Here the question is which of 15 crystals of space group P-6m2 has a volume per atom of 21.6 Å³, within 0.4 Å³. To answer it, I calculate the volume per atom with PBE+D3(BJ) in VASP 6.6.1, one crystal at a time.

The following list shows the mean atomic mass of all candidates, which is available before the search begins.

| candidate | mean atomic mass (u) |
|---|---|
| TaMo3S8 | 60 |
| BiSbS4 | 76 |
| TaWTe2Se2 | 130 |
| TaSbP2Cl2 | 73 |
| GaTe | 99 |
| WMoSe4 | 99 |
| B2SbAs3 | 61 |
| WMo2SnSe8 | 94 |
| VSnTe2S2 | 81 |
| ScVSe2O2 | 48 |
| TaSnSe2S2 | 87 |
| TaFeS4 | 61 |
| Al2SbP | 52 |
| Al4B4SbAs3N4 | 35 |
| SiC7 | 14 |

Among crystals of space group P-6m2, a higher mean atomic mass mostly goes with a larger volume per atom, as earlier results show. This tells me which candidate to try.

First I calculate TaMo3S8, which gives 17.6 Å³. Too low, so the next candidate should have a higher mean atomic mass. I pick TaSnSe2S2, with 87 u, which gives 21.6 Å³. This candidate is the one I wanted, found after two runs.